Searching crystals of space group R3m for a target minimum direct gap

I look among 14 crystals of space group R3m for one with a minimum direct gap of 1.567 eV within 0.100 eV, calculating each candidate in turn with HSE06@PBE in GPAW. I used structures that had been relaxed beforehand with PBE+D3(BJ). The mean atomic mass of each candidate is already known and is listed below.

```
candidate,mean atomic mass (u)
Mg2PCl,28.8
LiAlNCl,20.8
LiInNCl,42.8
AlBiO3,56.8
LiGaNCl,31.5
Bi2Te2Se,150.4
Al2PBr,41.2
Mg2SbI,74.3
GaInTeSe,97.8
Mg2AsI,62.6
Mg2PI,51.6
AgBiTeSe,130.9
YBiSe2S,97.6
SbAsTe2S,96.8
```

Among crystals of space group R3m, those with a higher mean atomic mass have mostly shown a smaller minimum direct gap in earlier results. I relied on this when selecting candidates.

1. My first calculation is for GaInTeSe and gives 0.861 eV.
2. Too low, so next comes Mg2SbI with a lower mean atomic mass of 74.3 u, giving 0.987 eV.
3. Since the value is below the target, I choose AlBiO3, whose mean atomic mass is lower at 56.8 u. Its result is 3.967 eV.
4. A straight line through the last two results puts the target at a mean atomic mass of about 70.9 u. Of the remaining candidates, Mg2AsI comes nearest (62.6 u), and it gives 1.568 eV.

It matches the target of 1.567 eV, so the search ends with this crystal.